For ZnGeN2 (Pna2_1), the question is which share of Ge replaced by Si gives a density of 6.059 g/cm³, with a tolerance of 0.060 g/cm³. The runs use PBEsol in VASP 6.6.1. Calculations are available only at 0, 25, 50, 75 and 100 %.

The calculation at 25 %, the first in the series, gives 5.816 g/cm³. As the value falls short of the target and the direction is not yet known, the next run is at 50 %. It gives 5.532 g/cm³.

On a straight line through the last two runs, the target falls at roughly 4 %. The next run is therefore at 0 %, which gives 6.085 g/cm³. The result is within the tolerance, and with that the search is complete after three runs.

Each of the runs described so far appears in the table below, in the order in which it was carried out.

| share replaced (%) | density (g/cm³) |
|---|---|
| 25 | 5.816 |
| 50 | 5.532 |
| 0 | 6.085 |